## Setting the band gap of LiTaO3 (R3c) through adjustment of the biaxial strain in the (0001) plane

The aim is to find the biaxial strain in the (0001) plane at which the band gap of LiTaO3 (R3c) reaches 3.68 eV, to within 0.01 eV. This is answered with LDA calculations in Quantum ESPRESSO. Prior to these calculations, all structures had been relaxed using PBEsol. Runs may be carried out at 0, +0.75, +1.5 and +2.25 %, and at no other settings.

The search begins at +1.5 %, where the value is 3.63 eV. That is too low, but which way to go is not yet known from one run. A trial at +2.25 % gives 3.60 eV. A straight line through the last two runs reaches the target at about +0.25 %. The nearest available setting is 0 %, which gives 3.69 eV. This is within tolerance of the target, so the search ends here.

For reference, the runs are summarised below in the sequence in which they were made.

```
strain (%)  band gap (eV)
1.5                  3.63
2.25                 3.60
0                    3.69
```